For a set of 10 crystals of three elements, a candidate with a maximum zone-centre phonon frequency without LO shift of 217 cm⁻¹, within 30 cm⁻¹, was sought. The calculations were performed with UPET 0.3.1 and PET-OMat-S, one candidate at a time.

Earlier calculations provide the mean nearest-neighbour distance for every candidate. These values are given below.

| candidate | structure | mean nearest-neighbour distance (Å) |
|---|---|---|
| ScPb3B3 | R3m | 2.0716 |
| Cr2NiS4 | spinel | 2.2458 |
| SmNi2Si3 | P6/mmm | 2.5072 |
| CuAu3Sn4 | P-3m1 | 2.7611 |
| Zr3C2N | P-31m | 2.3311 |
| TaVCo2 | P4/mmm | 2.5073 |
| ZnNiGe2 | P-3m1 | 2.4460 |
| ThFe2H2 | P6/mmm | 1.9928 |
| CrCd2O4 | I4/mmm | 2.0077 |
| CoPdB | Fmmm | 2.2336 |

Among crystals of three elements, a larger mean nearest-neighbour distance has been found in earlier results to go mostly with a lower maximum zone-centre phonon frequency without LO shift, and the selection was guided accordingly.

The first candidate was Cr2NiS4, for which a maximum zone-centre phonon frequency without LO shift of 365 cm⁻¹ was obtained. Since the value exceeded the target, Zr3C2N, with a larger mean nearest-neighbour distance of 2.3311 Å, was calculated next, yielding 663 cm⁻¹. With Zr3C2N, the result departed from the target despite the rule of thumb, so the mean nearest-neighbour distance is evidently not decisive on its own. The search was then continued. As the value was too high, CuAu3Sn4 was taken next because of its larger mean nearest-neighbour distance of 2.7611 Å. A value of 205 cm⁻¹ was obtained. With this value, the crystal sought was found, and no further candidates were examined.